The electron affinity across films with (001) faces: finding a match to a target

The task is to find, among 12 films with (001) faces, a crystal whose electron affinity is 5.251 eV to within 0.100 eV. Candidates are computed one by one with PBEsol in Quantum ESPRESSO.

The following table collects the band gap of the candidates, as found in earlier calculations.

| candidate | crystal structure | film | band gap (eV) |
|---|---|---|---|
| MgGeO3(001) | Pnma | 5.0 Å | 2.3 |
| Si5Se2O8(001) | – | 9 Å, Se at the surface | 2.4 |
| CsI(001) | rock salt | 7.6 Å | 4.0 |
| NaBr(001) | rock salt | 11.8 Å | 4.2 |
| TaAgS3(001) | Pnma | 12.3 Å | 0.4 |
| SrZnO2(001) | Pnma | 5.6 Å | 2.3 |
| PbSO3(001) | Pnma | 6.8 Å | 3.4 |
| NbGaO4(001) | C2/m | 12.6 Å | 3.4 |
| ScNbO4(001) | P2/c | 5.1 Å | 2.8 |
| BeO(001) | P4_2/mnm | 8.1 Å | 5.5 |
| LiBr(001) | rock salt | 13.5 Å | 4.9 |
| RbCl(001) | rock salt | 6.5 Å | 4.8 |

The choice is guided by what earlier results show for films with (001) faces, namely that a larger band gap mostly comes with a smaller electron affinity. Our first choice is Si5Se2O8(001). Its electron affinity is 4.099 eV. The value is below the target, so we turn to a crystal with a smaller band gap. For TaAgS3(001), at 0.4 eV, the result is 5.302 eV. For TaAgS3(001) we obtain 5.302 eV, close enough to 5.251 eV, and the search ends after two runs.